Searching among crystals of three elements for a prescribed electronic permittivity

The question is which of 11 crystals of three elements has an electronic permittivity of 2.855, to within 0.100. The electronic permittivity is calculated for one candidate at a time with VASP at the PBEsol level.

Previous calculations provide the band gap for all of the candidates. These values are given below.

```
candidate,structure,band gap (eV)
K8Te3Se,Pm-3m,2.050
ZrHfO4,P-4m2,4.223
Na3Cl2F,I4/mmm,4.873
CaBrCl,P-42_1m,4.702
Ca4Cl5F3,P-43m,5.102
ZrTiO4,Pnc2,3.116
ScAl3O6,P-3m1,4.114
NaSi2N3,Cmc2_1,4.221
Tl2BrCl,R-3m,1.937
Cs2PdF6,Fm-3m,2.259
Zn3BeSe4,P-43m,1.848
```

Which candidate to try is decided with reference to crystals of three elements, for which earlier work shows that a larger band gap is mostly accompanied by a lower electronic permittivity.

1. For Zn3BeSe4, the first crystal calculated, the electronic permittivity is 6.995.
2. Being too high, the result points towards a larger band gap. The choice falls on Ca4Cl5F3 (5.102 eV), which gives 2.917.

As the value lies within the tolerance of the target, this crystal is the one sought, found after two runs.